Finding a crystal with a wanted ionisation energy among films with (11-20) faces

The aim is to find, among 10 films with (11-20) faces, one with an ionisation energy of 6.0 eV (tolerance 0.1 eV). Each candidate is calculated in turn with LDA in CP2K. These calculations use structures relaxed with r2SCAN.

From earlier calculations, the candidates have the following band gaps:

```
candidate           crystal structure   film  band gap (eV)
Ga3In2SbAs4(11-20)                R3m  6.3 Å           0.34
MgCdTe2(11-20)                   P3m1  4.6 Å           2.65
La2SO2(11-20)                   P-3m1  8.0 Å           2.33
Ga5Sb2As2P(11-20)                 R3m  8.2 Å           0.86
AlGaAsP(11-20)                   P3m1  7.9 Å           1.63
RbSbF6(11-20)                     R-3  3.9 Å           5.43
Ga4CdAs4S(11-20)                  R3m  4.0 Å           1.74
Si3C(11-20)                      P3m1  8.4 Å           0.21
Al3Ga2Sb5(11-20)                  R3m  8.7 Å           0.72
MgTe(11-20)                  wurtzite  9.1 Å           2.58
```

Following earlier results for films with (11-20) faces, in which a larger band gap mostly came with a higher ionisation energy, the choice is made accordingly.

1. First up is Ga5Sb2As2P(11-20): 4.9 eV.
2. Below the target, hence Ga4CdAs4S(11-20) next, whose band gap of 1.74 eV is larger. Result: 5.4 eV.
3. A linear estimate from the last two results points to a band gap near 2.80 eV, so we take MgCdTe2(11-20) (2.65 eV), the nearest remaining, and get 6.0 eV.

This lies close enough to the target of 6.0 eV, which makes this crystal the answer.